Here we look for a crystal among 11 crystals that contain gallium with a bulk modulus of 173.7 GPa, within 4.0 GPa, calculating the bulk modulus with r2SCAN in the unnamed code candidate by candidate.

For each candidate, the formation energy is known from earlier calculations:

| candidate | formation energy (eV/atom) |
|---|---|
| Ga3As2P (P3m1) | −0.472 |
| AlGaIn4Sb6 (P3m1) | −0.216 |
| AlGaInP3 (Cm) | −0.524 |
| YAlGaInO6 (R3) | −2.730 |
| YScGaN3 (P3m1) | −1.355 |
| GaBP2 (R3m) | −0.231 |
| Ga5AsP3N (Imm2) | −0.387 |
| Ga3SbAs2 (I-4m2) | −0.351 |
| GaSb (rock salt) | 0.064 |
| GaInAsP (I2_12_12_1) | −0.422 |
| GaIn2BiO6 (R3) | −1.667 |

Earlier results for crystals that contain gallium show that those with a higher formation energy mostly have a lower bulk modulus, which helps guide the choice.

The first crystal calculated is Ga3SbAs2. Its bulk modulus is 64.7 GPa.

That is below the target. Next comes GaIn2BiO6, with a lower formation energy of −1.667 eV/atom, and it gives 169.1 GPa.

To bring the value up, a crystal with a lower formation energy is needed. YAlGaInO6, with a formation energy of −2.730 eV/atom, gives 171.2 GPa.

That matches 173.7 GPa within the tolerance, so this crystal is the one sought, found after three runs.